### Worked example: searching crystals of four elements for a given shear modulus

Using UPET and PET-OMAD-S, the shear modulus of 12 crystals of four elements is calculated candidate by candidate until one reaches 100.78 GPa within 5.00 GPa.

Before starting, we collect the formation energy of each candidate from earlier calculations in a table.

```json
[
  {"candidate": "ZnCdBi4S8 (I-4)", "formation energy (eV/atom)": -0.4266},
  {"candidate": "Zn2Ge2N3Cl3 (R3)", "formation energy (eV/atom)": -0.3366},
  {"candidate": "InBPN (R3m)", "formation energy (eV/atom)": -0.2240},
  {"candidate": "Ti3VCN (Imm2)", "formation energy (eV/atom)": -1.0140},
  {"candidate": "LuScInN3 (Imm2)", "formation energy (eV/atom)": -1.1519},
  {"candidate": "Sc2AlGaN4 (P4/mmm)", "formation energy (eV/atom)": -1.3095},
  {"candidate": "ZrSiGeC (R3m)", "formation energy (eV/atom)": -0.0140},
  {"candidate": "Sr2LiCBr (P4/mmm)", "formation energy (eV/atom)": -0.3881},
  {"candidate": "W3MoSi5Ge3 (P4mm)", "formation energy (eV/atom)": -0.3230},
  {"candidate": "In3CuSb2Te2 (P-4m2)", "formation energy (eV/atom)": -0.1391},
  {"candidate": "GaCu2BTe4 (I-4)", "formation energy (eV/atom)": -0.0145},
  {"candidate": "LaSc6AlN8 (C2/m)", "formation energy (eV/atom)": -1.7159}
]
```

Here we rely on earlier results for crystals of four elements, in which a higher formation energy mostly goes together with a lower shear modulus.

Starting with InBPN, the calculation gives a shear modulus of 64.49 GPa. Too low, then. Next is Sr2LiCBr, whose formation energy of -0.3881 eV/atom is lower, and it yields 26.01 GPa. Contrary to expectation, Sr2LiCBr takes us further from the target, a sign that formation energy is not all that counts. We continue searching. As the value falls short of the target, the next candidate should have a lower formation energy. This is LuScInN3, at -1.1519 eV/atom, which gives 118.85 GPa. A straight line through the last two results puts the target at a formation energy of about -1.0032 eV/atom. Of the remaining candidates, Ti3VCN (-1.0140 eV/atom) comes nearest and gives 101.90 GPa. With this crystal the search ends after four runs.